The question is which of 8 sheets that contain selenium has an ionisation energy of 8.9 eV, to within 0.1 eV. The ionisation energy is calculated for one candidate at a time with VASP at the r2SCAN+rVV10 level. Before these calculations, the structures were relaxed using r2SCAN. Previous calculations provide the band gap for all of the candidates. These values are given below.

| candidate | band gap (eV) |
|---|---|
| Hf2Se3S | 1.14 |
| Hf4Te5Se3 | 0.16 |
| PbAsSe | 0.97 |
| ZrHfTeSe2S | 0.39 |
| SnAsSe | 2.04 |
| GeAsSe | 2.22 |
| W2SeS3 | 1.85 |
| CdMoSeO6 | 3.75 |

Earlier results for sheets that contain selenium show that those with a larger band gap mostly have a higher ionisation energy, and this guides the choice of candidate. We begin with ZrHfTeSe2S, which gives 5.3 eV. As the result falls short of the target, the next candidate should have a larger band gap. CdMoSeO6, with 3.75 eV, yields 8.9 eV. The target of 8.9 eV is matched to within the tolerance, and the search among the crystals stops here.